To find a minimum direct gap of 0.853 eV within 0.100 eV among 14 crystals of four elements, we calculated the candidates one at a time with rev-vdW-DF2 in CP2K.

Earlier calculations give the volume per atom of each candidate, listed below.

| candidate | volume per atom (Å³) |
|---|---|
| GaIn3Se2S2 (P3m1) | 27.4 |
| Bi2Sb2Te3Se3 (Cm) | 31.7 |
| LiCSN (R3m) | 20.1 |
| Ge3SnTeSe3 (Pm) | 27.2 |
| AlIn4AsP4 (Imm2) | 25.8 |
| BaZrAl2O6 (P2_1/m) | 14.2 |
| SrAlGaS4 (P4/nbm) | 23.7 |
| WMoTeSe3 (P3m1) | 22.4 |
| Sc3GeSbSe7 (P3m1) | 25.0 |
| CaAlSiH (P3m1) | 17.2 |
| CdPb2SeS2 (P-3m1) | 25.9 |
| HgPb4Te4Se (R3m) | 33.5 |
| ScGe2SbTe5 (Cm) | 31.0 |
| Sr2ZnWO6 (Fm-3m) | 12.7 |

Among crystals of four elements, a larger volume per atom has mostly gone with a smaller minimum direct gap in earlier results, and the search uses that as a guide.

Starting with Sr2ZnWO6, we get 3.215 eV. Since that is too high, we pick SrAlGaS4, whose volume per atom is larger at 23.7 Å³. Its result is 2.656 eV. The result is above the target, so the next candidate should have a larger volume per atom. Bi2Sb2Te3Se3, with 31.7 Å³, comes out at 0.246 eV. The last two results, joined by a straight line, point to a volume per atom near 29.7 Å³. Of the remaining crystals, ScGe2SbTe5 fits best (31.0 Å³). Its result is 0.411 eV. The result is below the target, so the next candidate should have a smaller volume per atom. GaIn3Se2S2, with 27.4 Å³, comes out at 0.215 eV. Against the rule of thumb, GaIn3Se2S2 moved the result away from the target. The volume per atom clearly isn't the whole story, so the search goes on. Since that is too low, we pick Sc3GeSbSe7, whose volume per atom is smaller at 25.0 Å³. Its result is 0.915 eV. This crystal is the one we were after, and the search ends.